At what biaxial strain in the (0001) plane does the volume per atom of Zr4Ti2NbN7 (R-3m) reach 11.33 Å³, to within 0.01 Å³? We answer this with calculations using MACE-MPA-0 in MACE 0.3.16. It should be borne in mind that the computations are limited to -1, -0.5, 0, +0.5 and +1 %.

We begin at 0 % and obtain 11.27 Å³. Our value is too low at this stage. Since stretching a crystal usually gives it more volume, the next setting to try is +1 %, and it gives 11.38 Å³. The straight line through the last pair of points crosses the target at about +0.55 %, so the next run is at +0.5 %, the nearest setting. It yields 11.33 Å³. This is within the tolerance, so the search stops here.

The runs described above are listed in the table below, in the order in which they were carried out.

| strain (%) | volume per atom (Å³) |
|---|---|
| 0 | 11.27 |
| 1 | 11.38 |
| 0.5 | 11.33 |